This entry records a search for the pressure at which LaS (rock salt) has a change in volume per atom of −2.61 %, to within 0.10 %. All runs use PET-OMAD-S in UPET. Calculations could be carried out only at the following settings: 0.5, 1, 1.5 and 2 GPa.

The series began at 1.5 GPa, with a result of −1.70 %.

As the value is too high and the direction is not yet known, a second point was calculated at 2 GPa. The result was −2.62 %.

The result at 2 GPa, −2.62 %, falls within the tolerance. The target of −2.61 % was thus met after two runs.

Exactly −2.61 % would correspond to approximately 1.995 GPa, by interpolation between the runs.